The task is to find, among 13 crystals that contain silicon, a crystal whose longitudinal speed of sound is 7.10 km/s to within 0.10 km/s. Candidates are computed one by one with PET-OMAD-S in UPET. We already have the mean atomic mass for all candidates. These values are listed here.

```
candidate   structure  mean atomic mass (u)
TiMoSiGe        P-6m2                 61.13
SiPb2            Imm2                147.49
SiSnPbC          Pmm2                 91.50
La2ZnSi          Amm2                 92.82
VWSi2C4          P3m1                 42.37
TaSi2          I4/mmm                 79.04
Si14GeSn        P-42m                 36.53
Zn2SiSnSb4        I-4                 95.57
HfTaSi           Ima2                129.17
HfTa3Si8         Amm2                 78.83
SiP2             Pa-3                 30.01
HfSiO4       I4_1/amd                 45.10
Hf4SiC           Imma                125.68
```

For crystals that contain silicon, previous results suggest that the longitudinal speed of sound is mostly lower where the mean atomic mass is higher. The choice is guided by this.

For the first candidate, HfTaSi, the calculation gives 4.75 km/s. To bring the value up, we pick HfTa3Si8, whose mean atomic mass of 78.83 u is lower. This yields 5.37 km/s. The value is below the target, so we turn to a crystal with a lower mean atomic mass. For VWSi2C4, at 42.37 u, the result is 7.12 km/s. Since the result lies within the tolerance, this is the crystal sought and no further candidates need checking.